## Tuning the mean nearest-neighbour distance of CdPbSeS (R3m) through the strain along [0001] under uniaxial stress

For CdPbSeS (R3m), where does the mean nearest-neighbour distance hit 2.8687 Å, to within 0.0005 Å, as we vary the strain along [0001] under uniaxial stress? We find out with PBE in GPAW. What we have to work with is a fixed set of settings, namely -2, -1, 0, +1 and +2 %.

Beginning at +1 %, the result is 2.8658 Å.

The value so far is too low, and since stretching a crystal usually moves its atoms apart, the next setting to try is +2 %, which gives 2.8689 Å.

That is within the tolerance of the target, so the search stops here.

Exactly 2.8687 Å would come at about +1.94 %, interpolating between the runs.